The question here is which strain along [001] under uniaxial stress brings the volume per atom of Ta2WMo2 (Fmmm) to 16.258 Å³, within 0.007 Å³. We answer it with PET-OMAD-S calculations in UPET. The choice is limited to the settings that can actually be calculated, namely -1.6, -0.8, 0, +0.8 and +1.6 %.

The search opens at 0 %, with a result of 16.226 Å³. Physics gives a clear hint here, since stretching a crystal usually gives it more volume. As the value so far is too low, the next step is +0.8 %, which yields 16.261 Å³. This is close enough to the target of 16.258 Å³, and the search stops. Between the runs, an interpolation puts the exact value of 16.258 Å³ at about +0.731 %.